Controlling the uniaxial stress of RuO4 (C2/c) through the strain along [001] under uniaxial stress

To determine the strain along [001] under uniaxial stress at which RuO4 (C2/c) attains a uniaxial stress of -0.25 GPa, within 0.04 GPa, a series of rev-vdW-DF2 calculations was carried out in VASP. Only the settings -1.6, -0.8, +0.8 and +1.6 % can be examined, as the runs are restricted to these values.

The value obtained at -0.8 %, the starting point, is -0.17 GPa. It is known that more stretching needs more tensile stress. As the result so far was too high, the search continued with -1.6 %, yielding -0.35 GPa. The search thus closes without a match. The results at -1.6 % and -0.8 % lie on either side of the target of -0.25 GPa, with -0.8 % the nearer at -0.17 GPa, but neither is within the tolerance. Joining the two results by a straight line puts the target at approximately -1.16 %.